# Screening barium-doped crystals for a target change in volume per atom

Among 12 barium-doped crystals, one with a change in volume per atom of -1.5 % to within 0.2 % is sought. Candidates are calculated one after another, using PET-OMat-S in UPET 0.3.1.

Values of distance to the site's neighbours for the candidates, as obtained in earlier calculations, are collected below.

```
candidate   crystal structure                                                               defect  mean distance to neighbours (Å)
RbYS2                    R-3m                                           Ba-doped, cell of 28 atoms                             3.23
La2AlGaO6                 R-3                                           Ba-doped, cell of 30 atoms                             2.64
MgO2                     Pa-3                                           Ba-doped, cell of 48 atoms                             2.57
CsCdF3                   R-3m    Ba-doped, +3% biaxial strain in the (111) plane, cell of 40 atoms                             3.03
NaH                    I4/mmm    Ba-doped, +1% biaxial strain in the (001) plane, cell of 32 atoms                             2.61
Rb2Ca2SbAs               P4mm  Ba-doped, +1.5% biaxial strain in the (001) plane, cell of 24 atoms                             4.08
CsRbSb2O6               Fm-3m                                           Ba-doped, cell of 40 atoms                             2.87
SrTiO3                 I4/mcm                                           Ba-doped, cell of 40 atoms                             2.83
Sr3HfTi2O9             P4/mmm                                           Ba-doped, cell of 30 atoms                             2.86
ThWB4                    Cmmm                                           Ba-doped, cell of 24 atoms                             2.98
Sr2TiNbO6                I4/m                                           Ba-doped, cell of 30 atoms                             2.88
SrPt2             cubic Laves                                           Ba-doped, cell of 24 atoms                             3.34
```

Within barium-doped crystals, earlier results associate a larger distance to the site's neighbours mostly with a smaller change in volume per atom, which guides the choice.

For the first candidate, Ba-doped CsCdF3, the change in volume per atom comes out as -0.4 %. The result is too high. The next candidate therefore has a larger distance to the site's neighbours: Ba-doped RbYS2, at 3.23 Å, which gives -1.6 %. This meets the target within the tolerance, and the crystal sought is thus identified.